Among 15 crystals that contain tantalum, one with a density of 5.894 g/cm³ (tolerance 0.090 g/cm³) is sought. Each candidate is calculated in turn with SevenNet-l3i5+D3(BJ) in SevenNet 0.13.0. Already available for all candidates is the mean atomic mass:

| candidate | structure | mean atomic mass (u) |
|---|---|---|
| Ta2O5 | Cmmm | 63.1 |
| TaVO5 | P2/m | 44.6 |
| Y6TaNbO14 | C2/m | 46.9 |
| CsNaTa2O6 | P4/mmm | 61.4 |
| Sc2TaNbO8 | Cm | 41.0 |
| ScZr2TaO8 | I-4 | 44.7 |
| LaTaSiGeO8 | I-4m2 | 45.7 |
| Ba3TaNbO8 | R3m | 62.6 |
| LiTaO3 | P4/mbm | 47.2 |
| NaLiTa2Se6 | R32 | 86.6 |
| LaYTa2O8 | C2 | 59.8 |
| K2TaNbO6 | Fm-3m | 44.8 |
| BaTa2O6 | Pbam | 66.1 |
| Ca2TaAlO6 | P4/mmm | 38.4 |
| TaBi2SbO8 | P2/c | 70.7 |

In earlier results for crystals that contain tantalum, mean atomic masses and densities mostly rise together, a higher mean atomic mass going with a higher density. This guides the choice.

1. The first candidate is Sc2TaNbO8, with a density of 4.893 g/cm³.
2. Too low. Next is LaYTa2O8, whose mean atomic mass is higher (59.8 u). Result: 7.589 g/cm³.
3. A linear estimate places the target near a mean atomic mass of 48.0 u. Of the remaining candidates, LiTaO3 (47.2 u) is closest and yields 6.854 g/cm³.
4. Too high. Next is TaVO5, whose mean atomic mass is lower (44.6 u). Result: 5.772 g/cm³.
5. Below the target, so a higher mean atomic mass is needed: Y6TaNbO14, at 46.9 u, gives 5.834 g/cm³.

The result meets 5.894 g/cm³ within the tolerance, and this crystal is the one looked for.